### Finding the pressure that gives LaTaTe (P4/nmm) a target density

Target: a density of 8.678 g/cm³ for LaTaTe (P4/nmm), to within 0.050 g/cm³, by varying the pressure. Calculations were done with PBE in VASP. Calculations can only be run at the following settings: 0, 2, 4 and 8 GPa.

The first run, at 8 GPa, gives 9.432 g/cm³. The value so far is too high. Since pressure raises the density, the next run uses 2 GPa, which gives 8.689 g/cm³. This is close enough to 8.678 g/cm³, and the search ends after two runs.